To find which of 9 crystals of space group P2_1/c reaches a volume per atom of 11.9 Å³ within 0.9 Å³, candidates are calculated in turn with PBE in VASP 6.6.1.

Each candidate's mean atomic mass, which is already available, is given in the table below.

| candidate | mean atomic mass (u) |
|---|---|
| HfSnS4 | 70.9 |
| Mg3P2O8 | 20.2 |
| CsGaSe3 | 87.9 |
| TiNbO4 | 34.1 |
| Er2Mn3As4 | 88.8 |
| HgSb4 | 137.5 |
| Na2TaSbO6 | 44.5 |
| Pt2SiGe | 122.7 |
| CdCoSb4 | 109.7 |

Earlier results for crystals of space group P2_1/c show that those with a higher mean atomic mass mostly have a larger volume per atom. This trend guides the choice of the next candidate. For Pt2SiGe, the first candidate, the result is 16.1 Å³. To bring the value down toward the target, we move to a lower mean atomic mass with CdCoSb4, whose mean atomic mass is 109.7 u. Its result is 24.4 Å³. The result for CdCoSb4 went in the opposite direction to what the rule of thumb suggests, so the mean atomic mass is not the whole story. We go on with the search. Since the last result is too high, Na2TaSbO6 is chosen next for its lower mean atomic mass of 44.5 u. The calculation gives 12.0 Å³. Its result matches the target of 11.9 Å³ within the tolerance, so the search stops after three runs with this crystal.